Searching crystals of space group Cm for a given minimum direct gap

Among 13 crystals of space group Cm, one is sought whose minimum direct gap is 0.87 eV, within 0.10 eV. Each candidate is calculated in turn, using LDA in Quantum ESPRESSO. The structures used here come from an earlier relaxation with PBEsol. For each candidate, the known mean atomic mass is listed below.

| candidate | mean atomic mass (u) |
|---|---|
| Cs4P3Cl3 | 73 |
| Sc2InBN4 | 34 |
| HfIn2SiO7 | 50 |
| YAl4InN6 | 33 |
| AlGa2SbP2 | 58 |
| Al2GaSb2P | 66 |
| Cd2SeS | 84 |
| AlGaO3 | 29 |
| Cd4HgTe5 | 129 |
| CsLiMoO4 | 43 |
| ZrHf3O8 | 63 |
| AlGa2P2N | 40 |
| Sc2AlGaN4 | 30 |

Earlier results for crystals of space group Cm show that those with a higher mean atomic mass mostly have a smaller minimum direct gap. This guides the choice.

AlGaO3 is the first candidate. Its minimum direct gap is 3.27 eV.

The value is too high. So the search moves to a higher mean atomic mass. The next candidate is Cs4P3Cl3 (73 u), which gives 0.62 eV.

A linear estimate from the last two results places the target near a mean atomic mass of 69 u. The closest remaining candidate is Al2GaSb2P (66 u). It gives 0.81 eV.

The search ends with Al2GaSb2P. Its value, 0.81 eV, lies within the tolerance. It took three runs.